**Share of Th replaced by La required for a given density of ThCdIr (P-62m)**

This entry determines the share of Th replaced by La at which the density of ThCdIr (P-62m) reaches 12.700 g/cm³, within 0.100 g/cm³, using PBEsol calculations in the unnamed plane-wave code. Calculations are available only at the following settings: 0, 33.3, 66.7 and 100 %.

Starting at 66.7 % yields 11.887 g/cm³. Since one run cannot show the direction, a second is made at 0 % after this low value. It returns 13.691 g/cm³.

On a straight line through the previous two results the target falls at about 37 %. Running at 33.3 %, the nearest setting, gives 12.769 g/cm³. The search is complete after three runs, since the result lies within the tolerance.

Listed in order of execution, the runs are as follows.

```
share replaced (%)  density (g/cm³)
66.7                         11.887
0                            13.691
33.3                         12.769
```